Density of Ni3Ge (Cu3Au type) as a function of strain along [111] under uniaxial stress

Calculations with the unnamed code at the PBEsol level are used to find the strain along [111] under uniaxial stress at which Ni3Ge (Cu3Au type) has a density of 9.392 g/cm³ ± 0.005 g/cm³. Runs exist for -0.8, 0, +0.8 and +1.6 % only. Other settings are not covered.

The first run, at 0 %, gives 9.429 g/cm³. +1.6 % is chosen next. The value so far is too high, and stretching a crystal usually lowers its density. The run with +1.6 % gives 9.356 g/cm³. A linear estimate based on the last two runs gives +0.81 %. The closest available setting is +0.8 %. It yields 9.393 g/cm³. This value meets the target within the tolerance, and the search is finished after three runs.